Using VASP with HSE06, runs at several values of the pressure are made until the band gap of Li2HfF6 (P-31m) is within 0.004 eV of 9.990 eV. Runs are available only at the following settings: 0, 3, 6 and 9 GPa.

The first calculation is done at 0 GPa and comes out at 9.964 eV. A first run at the edge of the range gave too low a value. There is nothing further out to try, so the search moves inward to 3 GPa, which yields 9.991 eV. That falls within the tolerance, which completes the search in two runs.